Which of 10 crystals of three elements has a Debye temperature of 202 K, within 10 K? The candidates were calculated one at a time with PBEsol in VASP 6.6.1 to answer this. For each candidate, the mean nearest-neighbour distance is already known from previous calculations and is shown below.

```
candidate     structure  mean nearest-neighbour distance (Å)
TiCoAs     half-Heusler                                 2.40
YIn2N3             Immm                                 2.32
IrMoSi     half-Heusler                                 2.51
MgPbP2            I-42d                                 2.56
B2PN                R3m                                 1.68
CaMg3H8            Immm                                 1.96
Si2As2O          Cmc2_1                                 1.94
MgCdSe2           P-6m2                                 2.63
TaAl2Rh          P4/mmm                                 2.75
CuAsS              Pnma                                 2.26
```

Earlier results for crystals of three elements show that those with a larger mean nearest-neighbour distance mostly have a lower Debye temperature, and this guided the choice of candidates. The first candidate is B2PN, whose Debye temperature comes out as 1215 K. The value is too high, which points to a crystal with a larger mean nearest-neighbour distance, and MgCdSe2, whose mean nearest-neighbour distance is 2.63 Å, yields 203 K. This is the crystal that was sought, and the search ends here.